The search determines the shear strain between [001] and [010] at which the mean nearest-neighbour distance of HfTi2Nb3C5N (Cm) reaches 2.1607 Å to within 0.0020 Å, using CHGNet 0.3.0 calculations in the chgnet package. The runs are restricted to 0, +2.25, +4.5 and +6.75 %.

A first calculation at +2.25 % yields 2.1735 Å.

This is too high, and the direction is not yet known, so a second run is made at +4.5 %, giving 2.1612 Å.

The result matches the target of 2.1607 Å within the tolerance, so the search ends after two runs.